## Density of states near the Fermi level across crystals of space group Pm-3: looking for a match to the target

Using LDA in FLEUR, the density of states near the Fermi level was calculated for one candidate at a time, to find which of 8 crystals of space group Pm-3 reaches 1.292 states/eV per atom, within 0.020 states/eV per atom. The geometries used here come from an earlier relaxation with PBEsol, not with the method that produced the tabulated values.

Below are the candidates with their mean atomic mass, a property known in advance.

| candidate | mean atomic mass (u) |
|---|---|
| AlPtMo6 | 99.7 |
| CoAgMo6 | 92.8 |
| CoRhMo6 | 92.2 |
| V6NiSn | 60.4 |
| V6NiSi | 49.1 |
| CoPtMo6 | 103.7 |
| V6GaSi | 50.4 |
| CoNiMo6 | 86.7 |

Within crystals of space group Pm-3, the mean atomic mass and the density of states near the Fermi level have mostly moved in opposite directions in earlier results: a higher mean atomic mass, a lower density of states near the Fermi level. That helps decide where to look.

Starting with AlPtMo6, the calculated density of states near the Fermi level is 0.518 states/eV per atom.

The value falls short, which points to a crystal with a lower mean atomic mass. Next is V6NiSn (60.4 u), giving 1.712 states/eV per atom.

Above the target, so the search turns to a higher mean atomic mass. For CoRhMo6, with a mean atomic mass of 92.2 u, the result is 1.301 states/eV per atom.

This crystal meets the target of 1.292 states/eV per atom and is the one we wanted. The search took three runs.